## A screen of films that contain magnesium for a target electron affinity

Among 11 films that contain magnesium, we look for one with an electron affinity of 3.357 eV, within 0.080 eV, calculating the electron affinity with PBEsol in Quantum ESPRESSO for one candidate at a time. Structural relaxation was carried out separately, with PBE, ahead of these calculations. Each candidate's band gap is already available from earlier calculations, and we list these values here.

```
candidate        crystal structure    film  band gap (eV)
MgSiAs2(010)                Pna2_1  12.6 Å          1.318
MgHgTeSe(11-20)                R3m  13.5 Å          0.945
MgHf2O5(001)                  Cmcm  15.7 Å          3.591
Mg2PCl(11-20)                 P3m1   7.9 Å          1.472
Mg2ZnCdO4(110)                P4mm  11.1 Å          0.868
MgO(0001)                 P6_3/mmc  12.7 Å          3.264
MgGeO3(100)                   C2/m  11.6 Å          1.713
MgSiO3(10-11)                  R-3   7.9 Å          3.160
MgSiN2(110)                  I-42d   9.8 Å          2.572
MgZnO2(11-20)                  R3m   8.2 Å          1.792
MgF2(100)                   rutile  11.7 Å          6.312
```

Among films that contain magnesium, a larger band gap has mostly gone together with a smaller electron affinity in earlier results. This trend guides which candidate we try next. We begin with MgSiAs2(010), whose electron affinity comes out at 4.025 eV. The result exceeds the target, which points to a larger band gap. We therefore take MgSiN2(110) (2.572 eV) and obtain 2.792 eV. A straight line through the last two results puts the target at a band gap of about 1.997 eV. Of the candidates left, MgZnO2(11-20) comes nearest, with 1.792 eV, and it gives 3.808 eV. Our results, together with the rule that guided the search, narrow the band gap of the wanted crystal to a window from 1.792 eV to 2.572 eV. No untried candidate lies in that window, so the search ends here after three runs. The closest result was 3.808 eV for MgZnO2(11-20).